Screening crystals of space group P4/mmm by formation energy

Which of 10 crystals of space group P4/mmm has a formation energy of -0.828 eV/atom, within 0.040 eV/atom? We calculate the formation energy for one candidate at a time, using LDA in CP2K 2026.2. Below is the mean nearest-neighbour distance of each candidate. These numbers are from earlier calculations.

```
candidate	mean nearest-neighbour distance (Å)
Al3Co	2.49
ZrTiC2	2.23
Al2SbP	2.68
ZnSnTeSe	2.85
HgSnTeSe	2.93
GeSnTe2	3.04
CdSnTeSe	2.95
Ga2SbP	2.69
CaZr2PbO6	2.20
AlSb	3.04
```

I used a trend from earlier results for crystals of space group P4/mmm. In these, a larger mean nearest-neighbour distance mostly comes with a higher formation energy. We start with ZnSnTeSe. The result is -0.238 eV/atom. Since the result is too high, we look for a smaller mean nearest-neighbour distance. Ga2SbP has 2.69 Å. Its result is 0.098 eV/atom. For Ga2SbP, the result went the wrong way. The rule of thumb does not hold here. The mean nearest-neighbour distance alone does not decide the result. The search goes on. Since the result is too high, we look for a smaller mean nearest-neighbour distance. Al3Co has 2.49 Å. Its result is -0.283 eV/atom. Fitting a straight line to the last two results, we expect the target at a mean nearest-neighbour distance of about 2.20 Å. The best match left is CaZr2PbO6, with 2.20 Å. This gives -3.074 eV/atom. This is too low. So we pick a crystal with a larger mean nearest-neighbour distance: ZrTiC2, with 2.23 Å. It gives -0.838 eV/atom. This result is within the tolerance, so the search is over. This is the crystal we wanted.